The thickness of a film with (010) faces needed for a chosen surface energy in TaNbO5 (P2_1/m)

For TaNbO5 (P2_1/m), which thickness of a film with (010) faces brings the surface energy to 0.55 J/m², within 0.01 J/m²? We calculate it with MACE-MPA-0, using MACE 0.3.16. The available runs are at 3.9, 5.8, 7.7 and 9.6 Å only.

The first calculation is at 9.6 Å, and it gives 0.70 J/m². The first run used an end of the available range and gave a value above the target. Only settings on one side remain, so 5.8 Å is run next. It gives 0.58 J/m². That step went the right way but not far enough, so we go on to 3.9 Å. It gives 0.55 J/m². That lands within the tolerance around the target 0.55 J/m², and we stop.